The target is a work function of 4.33 eV, within 0.09 eV, among 9 films with (111) faces. Each candidate's work function is calculated in turn with PBE in SIESTA 5.4.2. The mean nearest-neighbour distance for each candidate, from earlier calculations:

| candidate | crystal structure | film | mean nearest-neighbour distance (Å) |
|---|---|---|---|
| Sr6CaY(111) | – | 14 Å, Y at the surface | 3.84 |
| Y2In3Tl3(111) | – | 11 Å, Tl at the surface | 3.23 |
| NiSi2(111) | fluorite | 12.6 Å | 2.35 |
| Mg3Sc(111) | Cu3Au type | 5.2 Å | 2.99 |
| Al(111) | fcc | 16.3 Å | 2.85 |
| Ti2Ni(111) | – | 10 Å, Ti at the surface | 2.50 |
| In3Sn(111) | – | 9 Å, Sn at the surface | 3.17 |
| Ti4Ni3W2(111) | – | 10 Å, W at the surface | 2.45 |
| PdPt3(111) | Cu3Au type | 11.4 Å | 2.78 |

Earlier results for films with (111) faces point to a rule that holds for most of them: a larger mean nearest-neighbour distance goes with a smaller work function. The candidates were picked on that basis.

1. First candidate: Mg3Sc(111), giving 3.03 eV.
2. Too low. I moved to a smaller mean nearest-neighbour distance with Ti4Ni3W2(111) (2.45 Å), which gives 4.36 eV.

This crystal is the one being sought, so the search ends after two runs.